Selecting a crystal from films that contain palladium by its ionisation energy

The aim of this numerical experiment is to find, among 9 films that contain palladium, one whose ionisation energy is 6.13 eV within 0.20 eV. The ionisation energy is calculated with r2SCAN in GPAW 26.7.0, one candidate at a time.

Values of the band gap from earlier calculations are available for all candidates and are listed below.

| candidate | crystal structure | film | band gap (eV) |
|---|---|---|---|
| PdPtAs4(001) | P2_1/c | 6.0 Å | 0.28 |
| PdP2(100) | C2/c | 5.9 Å | 0.20 |
| Na2PdC2(11-20) | P-3m1 | 8.9 Å | 0.85 |
| Rb2PdC2(11-20) | P-3m1 | 5.3 Å | 1.03 |
| Rb2PdCl6(111) | Fm-3m | 17.1 Å | 1.56 |
| PdAs2O6(11-20) | P-31m | 4.9 Å | 2.00 |
| Sr2PdO3(010) | Immm | 8.0 Å | 0.39 |
| Ba2PdO3(001) | Immm | 19.8 Å | 0.30 |
| Cs2PdI6(100) | I4/mmm | 8.9 Å | 1.05 |

Among films that contain palladium, a larger band gap has in earlier results mostly gone together with a higher ionisation energy. The search uses this to decide which candidate to try. As the first candidate we take Rb2PdCl6(111). Its ionisation energy comes out at 7.02 eV. To bring the value down toward the target, a crystal with a smaller band gap is chosen next: Rb2PdC2(11-20), at 1.03 eV, which gives 1.44 eV. This is too low, so the next candidate should have a larger band gap. We choose Cs2PdI6(100), whose band gap is 1.05 eV, and obtain 6.12 eV. This lies within the tolerance around the target of 6.13 eV, so this crystal is the one sought, found after three runs.